Among 8 crystals of space group P312 that contain molybdenum, the aim is an elastic constant C12 of 80 GPa within 2 GPa. Candidates are calculated one after another with PET-MAD-S 1.6 in UPET.

For each candidate, earlier calculations provide the mean nearest-neighbour distance:

| candidate | mean nearest-neighbour distance (Å) |
|---|---|
| Al10WMo | 2.731 |
| MoGePbO6 | 1.974 |
| CaMoGeO6 | 1.951 |
| CaTiMoO6 | 1.967 |
| SrMoGeO6 | 1.970 |
| BaMoGeO6 | 1.991 |
| CdMoSiO6 | 1.855 |
| HfCdMoO6 | 1.980 |

Earlier results for crystals of space group P312 that contain molybdenum show that those with a larger mean nearest-neighbour distance mostly have a lower elastic constant C12. This guides the choice of candidates.

1. For HfCdMoO6, the first candidate, the result is 156 GPa.
2. The next candidate, Al10WMo, has a larger mean nearest-neighbour distance (2.731 Å), as the last result was too high. It gives 79 GPa.

The target of 80 GPa is met within the tolerance by this crystal, and no further candidates are needed.